# Screening crystals that contain phosphorus by maximum zone-centre phonon frequency without LO shift

The task: find, among 11 crystals that contain phosphorus, a crystal whose maximum zone-centre phonon frequency without LO shift is 653 cm⁻¹, within 20 cm⁻¹. Each candidate gets its own PBE calculation in VASP. Previous calculations supply the mean nearest-neighbour distance for all candidates, which the table shows.

| candidate | structure | mean nearest-neighbour distance (Å) |
|---|---|---|
| AlB3SbP3 | Amm2 | 2.084 |
| GaTlAsP | Pmm2 | 2.506 |
| AlGa2AsP2 | Imm2 | 2.405 |
| B4AsPN2 | P3m1 | 1.716 |
| Li3P | P6_3/mmc | 2.473 |
| BaSr2AsP | P4mm | 2.997 |
| Ga3SbAsP | Cm | 2.461 |
| In4Sb3P | Pmm2 | 2.734 |
| AlIn2Sb2P | P3m1 | 2.650 |
| InTlAsP | Pmm2 | 2.637 |
| In2SbP | R3m | 2.659 |

Earlier results for crystals that contain phosphorus show that those with a larger mean nearest-neighbour distance mostly have a lower maximum zone-centre phonon frequency without LO shift. We use this to guide the choice.

1. We start with AlGa2AsP2, whose maximum zone-centre phonon frequency without LO shift comes out at 411 cm⁻¹.
2. That is too low, so we turn to a crystal with a smaller mean nearest-neighbour distance: AlB3SbP3, with 2.084 Å. It gives 667 cm⁻¹.

The result lies within the tolerance of the target, which makes this the crystal we seek.